Which of 13 crystals that contain gallium has a formation energy of −1.31 eV/atom, to within 0.05 eV/atom? I answer it with PBEsol in VASP, one candidate after another. The table below lists the volume per atom of each candidate from earlier calculations.

| candidate | structure | volume per atom (Å³) |
|---|---|---|
| AlGaAsP | Pmc2_1 | 21.493 |
| Ga6SbAsP4 | Cm | 21.725 |
| Al3Ga2B3N8 | Pm | 8.839 |
| YScGaN3 | P3m1 | 11.600 |
| Al3Ga3PN5 | P3m1 | 12.213 |
| Ga2SbP | Pmm2 | 24.044 |
| AlGaPt10P2 | Pmmm | 14.817 |
| GaFeBi2O6 | R3 | 12.241 |
| Ga2Fe3Mo3 | R-3m | 13.006 |
| GaAlP2 | Pmn2_1 | 20.280 |
| La2AlGaO6 | R-3 | 11.242 |
| GaAlAs2 | F-43m | 22.815 |
| Ga6Cu2AsP3Te4 | Fmm2 | 23.605 |

Earlier results for crystals that contain gallium show that those with a larger volume per atom mostly have a higher formation energy, and I use that to guide the choice.

For La2AlGaO6, the first candidate, the formation energy comes out at −3.13 eV/atom. Since the result lies below the target, I pick Ga6Cu2AsP3Te4, whose volume per atom is larger at 23.605 Å³. It gives −0.28 eV/atom. A straight line through the last two results puts the target at a volume per atom of about 19.137 Å³. Of the crystals left, GaAlP2 comes nearest (20.280 Å³), and it gives −0.48 eV/atom. That is too high, so I take a crystal with a smaller volume per atom next: AlGaPt10P2, whose volume per atom is 14.817 Å³. It gives −0.57 eV/atom. Too high, so I move to a smaller volume per atom. YScGaN3 has 11.600 Å³ and comes out at −1.30 eV/atom. It falls within the tolerance, so this crystal is the one, found after five runs.